Which of the crystals that contain sodium has the required bulk modulus

Using VASP 6.6.1 at the PBE level, we looked for a crystal among 10 crystals that contain sodium whose bulk modulus is 31 GPa, within 1 GPa, one calculation at a time. Earlier calculations give the volume per atom of each candidate:

```
candidate	volume per atom (Å³)
NaBSe2 (Amm2)	26.0
NaAgBrCl (R3m)	24.4
NaCuI2 (P4/mmm)	28.4
Na3CuCl4 (P-43m)	27.3
Na2CdGe (F-43m)	22.2
Cs2NaYF6 (Fm-3m)	19.4
Cs2Na2TeS (P2_1/m)	36.2
Na2NbSbO6 (R3)	13.5
K2NaAlP2 (Ibam)	25.8
Na4Ag2SbAs (Amm2)	25.1
```

Among earlier results for crystals that contain sodium, those with a larger volume per atom mostly have a lower bulk modulus, which guides the choice here.

Starting with Na2CdGe, we obtain 29 GPa. That is too low, so next is a crystal with a smaller volume per atom: Cs2NaYF6, at 19.4 Å³. It gives 31 GPa. That identifies the crystal sought, and no further candidates are needed.